The task is to determine at which share of Ta replaced by Nb the formation energy of Ta2O5 (Pbam) comes to -2.8946 eV/atom within 0.0050 eV/atom. Each run is an r2SCAN calculation in GPAW. We are restricted to the settings 0, 25, 50, 75 and 100 %, and no other runs can be performed.

We begin at 0 % and obtain -2.9636 eV/atom.

The first run sat at the very edge of the available settings, and its value came out too low. That leaves only one direction in which to move, so the next run uses 25 %. The result is -2.9342 eV/atom.

If the last two results are joined by a straight line, the target falls at about 59 %. We calculate at 50 %, the available setting nearest to it, and get -2.9048 eV/atom.

That moved towards the target without reaching it, so the next run goes on to 75 % and yields -2.8775 eV/atom.

No available setting meets the tolerance. The target of -2.8946 eV/atom lies between the results for the neighbouring settings 50 % and 75 %, but both miss it by too much. Of the two, 50 % comes closest, giving -2.9048 eV/atom, and a straight-line interpolation between them places the target at about 59 %.